For Sr2ZrSnO6 (I4/m), the biaxial strain in the (100) plane giving a volume per atom of 13.47 Å³, with a tolerance of 0.02 Å³, was searched for. The calculations were carried out at the rigid-ion Morse level using LAMMPS 22 Jul 2025. Runs are available at -2.4, -1.6, -0.8 and 0 % only.

The starting point was -0.8 %, for which 13.61 Å³ was found. A value that is too high has been obtained up to this point. Since stretching a crystal usually gives it more volume, the setting -1.6 % is selected next, and the result is 13.48 Å³. The tolerance is met, and the search is concluded with two runs in total.